# Matching a required change in volume per atom within a set of point defects in crystals that contain nitrogen

Target: a change in volume per atom of 0.840 %, within 0.100 %, among 9 point defects in crystals that contain nitrogen. Each candidate is calculated with PET-MAD-S 1.6 in UPET, one after the other.

For each candidate, the distance to the site's neighbours is already known from earlier calculations:

| candidate | crystal structure | defect | mean distance to neighbours (Å) |
|---|---|---|---|
| Zr2HfTiN4 | Cmmm | 12.5% C | 2.22 |
| Y2Sc3N5 | C2/m | Zr-doped, cell of 30 atoms | 2.27 |
| ScAlN2 | C2/m | Si-doped, +1% biaxial strain in the (001) plane, cell of 32 atoms | 2.05 |
| WMoN2 | P3m1 | 12.5% Sn | 2.42 |
| VN | WC type | 25% C | 2.07 |
| InAlN2 | Cm | C-doped, cell of 32 atoms | 2.06 |
| TaNbN | P3m1 | W-doped, cell of 27 atoms | 2.19 |
| Zr3NbN4 | Cmmm | S-doped, cell of 32 atoms | 2.49 |
| Zr4HfTiN6 | Cm | 5.56% Se | 2.48 |

The choice of candidate follows a trend from earlier results for point defects in crystals that contain nitrogen: where the distance to the site's neighbours is larger, the change in volume per atom is mostly larger as well.

The first candidate is VN with 25% C, with a change in volume per atom of 1.548 %.

The result is too high, so the next candidate has a smaller distance to the site's neighbours: Si-doped ScAlN2, with 2.05 Å. It gives 0.495 %.

Too low. The next candidate, C-doped InAlN2, has a larger distance to the site's neighbours of 2.06 Å and gives 0.847 %.

The search ends with C-doped InAlN2, whose result of 0.847 % meets the target.